The aim is to find the biaxial strain in the (001) plane at which NiGe (Pnma) has a mean nearest-neighbour distance of 2.348 Å (within 0.001 Å), using PBE calculations carried out with GPAW. At -0.8, 0, +0.8 and +1.6 %, and at no other setting, runs could be performed.

At 0 %, the initial value is 2.353 Å.

So far the result is too high, and stretching a crystal usually moves its atoms apart. The search therefore moves to -0.8 %, where the value is 2.348 Å. That is close enough to 2.348 Å, and the search concludes after two runs.